## Search over pressure for a set volume per atom in AgCl (rock salt)

At what pressure does the volume per atom of AgCl (rock salt) reach 19.915 Å³, within 0.070 Å³? Calculations with r2SCAN in VASP answer this. Runs are available only at 0, 1, 2 and 4 GPa.

First run: 20.528 Å³ at 2 GPa. A value that is too high calls for a change of setting. It is known that pressure lowers the volume per atom. This points to 4 GPa. With 4 GPa, the value is 19.915 Å³. The search ends here, after two runs. The result is within the tolerance.